Task: find the biaxial strain in the plane normal to [111] at which the shortest interatomic distance of HfN (rock salt) reaches 2.270 Å, within 0.001 Å. We answer this with r2SCAN calculations in the unnamed plane-wave code. Only the settings 0, +0.42, +0.83 and +1.25 % can be used for the runs.

The search starts at 0 %, with a result of 2.263 Å. The value so far is too low. Since stretching a crystal usually moves its atoms apart, we move to +0.83 %. It gives 2.270 Å. That meets the target of 2.270 Å. No more runs are needed.